**Picking out one of the crystals that contain bismuth with a given mean nearest-neighbour distance**

Which of these 12 crystals that contain bismuth has a mean nearest-neighbour distance of 2.976 Å, give or take 0.050 Å? We go through them one by one, computing the mean nearest-neighbour distance with PET-OMAD-S in UPET 0.3.1. The table below gives the mean atomic mass, which we already have for each candidate.

```
candidate           mean atomic mass (u)
SnPbBi2O6 (R32)                     84.0
K2BiSbF12 (Cmmm)                    39.8
ScBiS2 (C2/c)                       79.5
Li2BiSbTe4 (Pmma)                  106.9
Ge2BiSb3Se8 (C222)                  96.5
CaLaBi (Cmm2)                      129.3
NaTi2BiO6 (R3)                      42.4
CaSnBi2 (P4/mmm)                   144.2
TaBiO4 (I4_1/a)                     75.7
WBiAs (Pmn2_1)                     155.9
Li3BiO4 (I-43m)                     36.7
TaNbBiAs (Imm2)                    139.4
```

For crystals that contain bismuth, earlier results show that the mean atomic mass and the mean nearest-neighbour distance mostly rise together, with a higher mean atomic mass going along with a larger mean nearest-neighbour distance, and that guides the search.

1. We start with NaTi2BiO6, and its mean nearest-neighbour distance comes out as 1.964 Å.
2. The value is too low. The next choice is therefore CaLaBi, which has a higher mean atomic mass of 129.3 u, and its result is 3.225 Å.
3. Drawing a straight line through the last two points, the target should sit near a mean atomic mass of 112.1 u. The closest remaining candidate is Li2BiSbTe4, at 106.9 u, which gives 2.996 Å.

This is the one we wanted, and the search ends after three runs.